Sought: a crystal among 11 crystals of space group Pm-3m with a shear modulus of 33.62 GPa, to within 2.00 GPa. Calculations use PBEsol in VASP 6.6.1, one candidate after another. Each candidate's mean nearest-neighbour distance is known from earlier calculations and appears in the following table.

\begin{tabular}{lr}
\hline
candidate & mean nearest-neighbour distance (Å) \\
\hline
La4TeS3 & 2.99 \\
Na3LiCl4 & 2.75 \\
Ca3SiO & 2.52 \\
Na3LiBr4 & 2.91 \\
CeIr3B & 2.29 \\
Li4Cl3F & 2.44 \\
Na3LiI4 & 3.15 \\
Li4HCl3 & 2.46 \\
Na8SO3 & 2.49 \\
Zr3HfC4 & 2.33 \\
Lu3TiH8 & 1.99 \\
\hline
\end{tabular}

Among crystals of space group Pm-3m, a larger mean nearest-neighbour distance mostly goes with a lower shear modulus, according to earlier results. The choice of candidate follows this.

First up is Na8SO3, with a result of 23.84 GPa. The value falls short, so the next candidate has a smaller mean nearest-neighbour distance: Li4HCl3 (2.46 Å), giving 25.29 GPa. Too low, so the search moves to a smaller mean nearest-neighbour distance. Li4Cl3F, at 2.44 Å, gives 26.20 GPa. Since the value is too low, Zr3HfC4 follows, with its smaller mean nearest-neighbour distance of 2.33 Å. The result is 175.89 GPa. Going by the results so far and the rule that guided the search, the wanted crystal should have a mean nearest-neighbour distance between 2.33 Å and 2.44 Å. None of the untried candidates lies in that range, so the search ends here. The closest result came from Li4Cl3F, with 26.20 GPa.